## Tuning the density of PbTiO3 (P4mm) by strain along [001] under uniaxial stress

The question is at which strain along [001] under uniaxial stress the density of PbTiO3 (P4mm) reaches 8.03 g/cm³, within 0.01 g/cm³. Calculations with PET-OMAD-S in UPET answer it. Runs are available only at -4.5, -3, -1.5 and 0 %.

Starting at 0 %, the calculation gives 7.98 g/cm³.

The last result was too low. The next setting was chosen on the side indicated by a known effect. That effect is that stretching a crystal usually lowers its density. With -1.5 %, the value is 8.03 g/cm³. The search finished after two runs. The last result is within the tolerance.